Among 15 crystals that contain ruthenium, we look for one with a density of states near the Fermi level of 0.49 states/eV per atom, within 0.03 states/eV per atom. The density of states near the Fermi level is calculated for one candidate at a time with PBE in VASP.

To guide the choice, the table below gives the mean atomic mass of each candidate, which is known in advance.

```
candidate    structure  mean atomic mass (u)
Al3CoRu2         P-3m1                  57.0
TiRuCN             R3m                  43.7
Cu5Ru2            R-3m                  74.3
PdRu3Si2Ge2         Pm                  76.4
Co3Ni3RuGe          R3                  65.8
Co2RuSi6          Immm                  43.0
RuW3N4            P3m1                  88.6
NiAg2Ru            R3m                  93.9
RuMoN2            Pnnm                  56.3
Ti2RhRu         P4/mmm                  74.9
HgRuP2             R3m                  90.9
CoAgRu2           Pmmm                  92.2
NaLaRu2O6       P4/mmm                  46.0
NaLaRu2O6        Fm-3m                  46.0
Cr2AuRuO4         C2/m                  58.3
```

Among crystals that contain ruthenium, a higher mean atomic mass has mostly gone together with a higher density of states near the Fermi level in earlier results, and the search makes use of this.

Starting with TiRuCN, we find a density of states near the Fermi level of 0.67 states/eV per atom.

To bring the value down toward the target, we take Co2RuSi6, with a lower mean atomic mass of 43.0 u. Its result is 0.47 states/eV per atom.

This is close enough to the target of 0.49 states/eV per atom, so this crystal is the one the search was looking for, found after two runs.